**Searching among crystals that contain tellurium for a given density**

Among 16 crystals that contain tellurium, we look for one with a density of 5.34 g/cm³, within 0.10 g/cm³. The density is calculated with PET-OMAD-S+D3(BJ) in UPET for one candidate after another.

The table below lists the mean atomic mass of each candidate, which is already known.

<table>
<tr><th>candidate</th><th>structure</th><th>mean atomic mass (u)</th></tr>
<tr><td>Zn3Te2Se</td><td>Imm2</td><td>88.39</td></tr>
<tr><td>W2Mo2TeS7</td><td>P3m1</td><td>75.97</td></tr>
<tr><td>As2Te2Se</td><td>R3m</td><td>96.80</td></tr>
<tr><td>Zn3CdHg2Te3Se3</td><td>P31m</td><td>110.79</td></tr>
<tr><td>Cd2TeSe</td><td>P3m1</td><td>107.85</td></tr>
<tr><td>BiSbTe3</td><td>C2/m</td><td>142.71</td></tr>
<tr><td>BiSbTe3</td><td>R3m</td><td>142.71</td></tr>
<tr><td>Sb4Te3Se3</td><td>C2/m</td><td>110.68</td></tr>
<tr><td>Mg6SnTe3S4</td><td>Immm</td><td>55.40</td></tr>
<tr><td>Zn2TeS</td><td>P-4m2</td><td>72.60</td></tr>
<tr><td>TeSeO6</td><td>R-3</td><td>37.82</td></tr>
<tr><td>Cd4TeS3</td><td>P-43m</td><td>84.18</td></tr>
<tr><td>Al3GaTe2SeS</td><td>P3m1</td><td>64.61</td></tr>
<tr><td>Mo2TeSe2S</td><td>P3m1</td><td>84.92</td></tr>
<tr><td>Sb2Te2Se</td><td>R3m</td><td>115.54</td></tr>
<tr><td>Bi4Te3S3</td><td>C2/m</td><td>131.49</td></tr>
</table>

To choose the next candidate, we use a trend seen in earlier results for crystals that contain tellurium: where the mean atomic mass is higher, the density is mostly higher as well.

First we calculate Zn3CdHg2Te3Se3 and find 6.77 g/cm³. Since we are above the target, we choose a crystal with a lower mean atomic mass. Zn2TeS, at 72.60 u, gives 5.33 g/cm³. This is the crystal we were looking for, and the search ends here after two runs.